We look for the share of F replaced by Cl at which BaF2 (Pnma) has a band gap of 4.93 eV, within 0.02 eV, using PBEsol in the unnamed code. We can run the calculations at 0, 37.5, 62.5, 75 and 100 %, and at no other settings.

The search begins with a run at 37.5 %, which gives 5.64 eV.

This is too high, and one run does not tell us which way to go. A second run at 75 % gives 4.92 eV.

That is close enough to the target of 4.93 eV, and the search stops.